**Searching over the strain along [001] under uniaxial stress for a chosen uniaxial stress of Si4Ge5Sn (I-4)**

The question is at which strain along [001] under uniaxial stress the uniaxial stress of Si4Ge5Sn (I-4) reaches −1.0 GPa, within 0.2 GPa. I answered it with calculations using r2SCAN in VASP. As for the grid, it covers -1.6, -0.8, +0.8 and +1.6 % and nothing in between, since no other settings could be run.

At −1.6 %, the first calculation comes out at −1.7 GPa. Given that more stretching needs more tensile stress and that the result is too low, −0.8 % is next. That run returned −0.9 GPa. That meets the target: −0.8 % gives −0.9 GPa, after two runs.